Here the aim is to adjust the biaxial strain in the (111) plane until the strain normal to the plane of MgAu (CsCl type) comes within 0.20 % of 2.18 %. Each run is a calculation with EAM in LAMMPS. The available settings are limited to -3, -1.5, +1.5 and +3 %, and the answer must be sought among these.

A first calculation is made at −1.5 %. The result is 0.96 %. Our result is too low, and we use what is known to decide the next step. As a crystal that is stretched in a plane usually gets thinner across it, the appropriate setting is −3 %. With it we obtain 2.14 %. The value agrees with the target of 2.18 % within the tolerance, which concludes the search after two runs.